We want the share of Se replaced by S at which Se (P3_121) has a band gap of 0.640 eV, within 0.100 eV. To find it, runs are made with LDA in FLEUR. The crystal structures had been relaxed beforehand with another method, PBE+D3(BJ). The choice of settings is limited to 0, 33.3, 66.7 and 100 %, and no further values can be calculated.

The search starts at 66.7 %. The result there is 1.267 eV.

This is above the target. With only one result, the direction is not yet known, so a second run at 0 % is needed. It yields 0.367 eV.

The last two points, joined by a straight line, reach the target at about 20 %. The closest available setting, 33.3 %, gives 0.847 eV.

The target of 0.640 eV lies between the results for 0 % and 33.3 %, which are neighbouring settings, yet neither result falls within the tolerance. The closer of the two is 33.3 %, with 0.847 eV. A straight line between the two results reaches the target at about 19 %.